# How a crystal with a target band gap is picked out from crystals of space group R-3c

The task is to find which of 12 crystals of space group R-3c has a band gap of 1.664 eV, within 0.200 eV. For this, the band gap of one candidate after another is calculated with WC, using SIESTA 5.4.2. The volume per atom of each candidate is known from earlier calculations and is listed in the following table.

| candidate | volume per atom (Å³) |
|---|---|
| ScBiO3 | 13.04 |
| CuAu2Sn3 | 21.49 |
| Ag2F3 | 15.28 |
| YAlO3 | 10.10 |
| LiTaO3 | 10.64 |
| SrSnO3 | 13.54 |
| Y2O3 | 14.35 |
| Li2Br3 | 22.79 |
| ScInO3 | 12.27 |
| ZnCO3 | 9.30 |
| Ti2O3 | 10.23 |
| Cu2F3 | 11.59 |

Earlier results for crystals of space group R-3c show that those with a larger volume per atom mostly have a smaller band gap. This is used to guide the choice of the next candidate.

The search is started with ScBiO3. Its band gap comes out as 1.947 eV.

The result lies above the target. For this reason SrSnO3 is taken next, as its volume per atom is larger (13.54 Å³). A value of 1.591 eV is obtained.

This crystal is therefore the one that was looked for, and the search is complete.